**Finding the biaxial strain in the (0001) plane that gives LaHg2 (P6/mmm) the wanted mean nearest-neighbour distance**

This entry searches for the biaxial strain in the (0001) plane at which the mean nearest-neighbour distance of LaHg2 (P6/mmm) is 3.039 Å, allowing 0.004 Å. PBE calculations in the unnamed plane-wave code supply the values. The calculations can be set up at -3, -2, -1 and 0 %, and at no other settings.

The first run, at 0 %, gives 3.107 Å. The value so far is too high. Since stretching a crystal usually moves its atoms apart, the next run moves to −2 %, which gives 3.060 Å. A linear estimate from the last two points puts the target near −2.9 %. I run at −3 %, the closest setting, and get 3.037 Å. The result is within the tolerance, so no further runs are needed. The search took three runs in total.